**Screening bismuth-doped crystals by substitution energy**

Which of 10 bismuth-doped crystals has a substitution energy of 1.815 eV, within 0.200 eV? The substitution energy is calculated for one candidate at a time with MACE-MPA-0 in MACE. From earlier calculations, the distance to the site's neighbours of every candidate is already known:

```
candidate  crystal structure                      defect  mean distance to neighbours (Å)
HfSiO4              I4_1/amd  Bi-doped, cell of 36 atoms                             2.33
Pd2Si                  P-62m  Bi-doped, cell of 27 atoms                             2.69
TiO2                I4_1/amd  Bi-doped, cell of 30 atoms                             2.23
Al2CdS4               spinel  Bi-doped, cell of 28 atoms                             2.64
In2S3                   R-3c  Bi-doped, cell of 30 atoms                             2.93
ZnS                   P6_3mc  Bi-doped, cell of 32 atoms                             2.69
HfTiCN                P4/mmm  Bi-doped, cell of 32 atoms                             2.38
TaNbN2                 P-6m2  Bi-doped, cell of 48 atoms                             2.39
SiGe5N8                 R-3m  Bi-doped, cell of 28 atoms                             2.14
Al2HgS4               spinel  Bi-doped, cell of 28 atoms                             2.64
```

The choice is guided by earlier results for bismuth-doped crystals. In these, the crystals with a larger distance to the site's neighbours mostly have a lower substitution energy.

First, Bi-doped HfSiO4 is calculated. The result is a substitution energy of 8.750 eV.

The value exceeds the target, so a crystal with a larger distance to the site's neighbours comes next. For Bi-doped In2S3, with 2.93 Å, the result is 1.774 eV.

Bi-doped In2S3 meets the target with 1.774 eV. The search took two runs.